## Screening crystals of space group P-42_1m for a target formation energy

The search covers 10 crystals of space group P-42_1m, with a target formation energy of −2.33 eV/atom and a tolerance of 0.10 eV/atom. The formation energy of one candidate at a time is calculated with r2SCAN in VASP.

Previously calculated values of mean nearest-neighbour distance are as follows.

| candidate | mean nearest-neighbour distance (Å) |
|---|---|
| Ta2PdO6 | 1.934 |
| NaSi5 | 2.415 |
| Au3Se2 | 2.591 |
| NaPb5 | 3.088 |
| TiGeO4 | 1.903 |
| Sr2MgPb2O7 | 2.085 |
| NaSn5 | 2.909 |
| NaGe5 | 2.541 |
| Sr2MgGe2O7 | 1.903 |
| WO3 | 1.798 |

Earlier results for crystals of space group P-42_1m show that a larger mean nearest-neighbour distance mostly comes with a higher formation energy. This trend guides the choice of candidates.

First, Sr2MgPb2O7 is calculated. Its formation energy is −1.97 eV/atom. With the result too high, the search turns to a smaller mean nearest-neighbour distance. Ta2PdO6, with 1.934 Å, gives −2.41 eV/atom. The result agrees with the target of −2.33 eV/atom within the tolerance. The search ends with this crystal.